Aim: among 10 crystals of space group P-3m1, find one with a maximum zone-centre phonon frequency without LO shift of 2101.02 cm⁻¹, within 20.00 cm⁻¹. Candidates are calculated one by one with MACE-MPA-0 in MACE. The table lists the mean atomic mass of each candidate, which is already known.

| candidate | mean atomic mass (u) |
|---|---|
| CrAuSe2 | 101.73 |
| LaIn2BiO6 | 67.35 |
| Ba3ZrHf2O9 | 66.95 |
| La2SO2 | 68.38 |
| HfW2CN2 | 97.70 |
| YScV2O6 | 33.17 |
| Zn3Te2Se | 88.39 |
| Ti2CN4 | 23.40 |
| Co2PdSi6 | 43.64 |
| Cu2GeSnO4 | 47.80 |

In earlier results for crystals of space group P-3m1, the maximum zone-centre phonon frequency without LO shift was mostly lower where the mean atomic mass was higher. This rule, limited to crystals of space group P-3m1, informs the selection. La2SO2 is calculated first and gives 373.89 cm⁻¹. Below the target, so the search moves to a lower mean atomic mass. YScV2O6, with 33.17 u, gives 582.26 cm⁻¹. That is too low, so next comes a crystal with a lower mean atomic mass: Ti2CN4, at 23.40 u. It gives 2097.81 cm⁻¹. This is the crystal in question, and the search ends.